Required strain along [110] under uniaxial stress for a given transverse strain of LuYCo4 (F-43m)

I need the strain along [110] under uniaxial stress at which LuYCo4 (F-43m) has a transverse strain of −0.4 %, with a tolerance of 0.1 %. To find it I ran PET-OMat-S calculations in UPET 0.3.1 at several settings. Only the following settings can be run: -2, -1, +1 and +2 %.

Starting point: +2 %, with a result of −0.7 %. Status: the value is too low. From physics, a crystal that is stretched in one direction usually shrinks across it. I therefore ran +1 % next, which returned −0.4 %. That is within tolerance, so I stopped there.